## Matching a set surface energy: survey of films with (001) faces that contain tin

This memo sets out a search among 11 films with (001) faces that contain tin for a surface energy of 0.47 J/m² within 0.03 J/m², calculating one candidate at a time with MACE-MPA-0 in MACE.

Earlier calculations give the following values of mean nearest-neighbour distance for the candidates.

| candidate | crystal structure | film | mean nearest-neighbour distance (Å) |
|---|---|---|---|
| Cu2AgSn(001) | Cmcm | 8.8 Å | 2.71 |
| SnAs(001) | rock salt | 14.3 Å | 2.82 |
| SnO2(001) | Pbcn | 10.5 Å | 2.04 |
| Ni2AuSn(001) | Cmcm | 4.3 Å | 2.60 |
| NiCu2Sn(001) | Cmcm | 8.6 Å | 2.60 |
| CdSnO3(001) | Pnma | 8.2 Å | 2.11 |
| Ge2SnO6(001) | C2/c | 10.6 Å | 1.81 |
| Ni2CuSn(001) | Cmcm | 4.3 Å | 2.53 |
| BaSn(001) | Cmcm | 14.2 Å | 3.29 |
| RhSn(001) | P2_13 | 10.2 Å | 2.68 |
| Ni3Cu2Sn2(001) | C2/m | 14.5 Å | 2.46 |

For films with (001) faces that contain tin, previous results indicate that the surface energy is mostly lower where the mean nearest-neighbour distance is larger. The choice of the next candidate follows this trend. The first calculation, for RhSn(001), yields 0.92 J/m². Being too high, this points towards a larger mean nearest-neighbour distance. The candidate BaSn(001), with a mean nearest-neighbour distance of 3.29 Å, gives 0.47 J/m². This crystal meets the requirement, and no further candidates need checking.